# Tuning the density of Sr2ScReO6 (Fm-3m) by adjusting the biaxial strain in the (001) plane

We want to find the biaxial strain in the (001) plane at which Sr2ScReO6 (Fm-3m) has a density of 6.314 g/cm³, allowing a tolerance of 0.010 g/cm³. The calculations use PBEsol in VASP 6.6.1. The available settings for this search are 0, +0.75, +1.5 and +2.25 %, so the answer has to be taken from these alone.

The initial setting is 0 %, and it gives 6.527 g/cm³.
Because stretching a crystal usually lowers its density, a result that is too high tells us which side of the range to try next. We therefore choose +1.5 % and obtain 6.382 g/cm³.
From a straight line through the latest two values, the target falls at roughly +2.20 %. Running the nearest setting, +2.25 %, gives 6.311 g/cm³.
This lies within the tolerance, which completes the search.

For reference, every run from the preceding steps is collected here in chronological order.

```
strain (%)  density (g/cm³)
0                     6.527
1.5                   6.382
2.25                  6.311
```